Search over strain along [11-20] under uniaxial stress for a target density in Zr (hcp)

Calculations with r2SCAN in the unnamed plane-wave code were run to find the strain along [11-20] under uniaxial stress that brings the density of Zr (hcp) to 6.393 g/cm³, within 0.004 g/cm³. At present, runs can be set up at -1.2, 0, +1.2 and +2.4 % only.

With the first setting, +1.2 %, the value is 6.417 g/cm³. It is known that stretching a crystal usually lowers its density. As the current value is too high, the next setting is +2.4 %, and it gives 6.392 g/cm³. That is close enough to 6.393 g/cm³, so the search stops after two runs.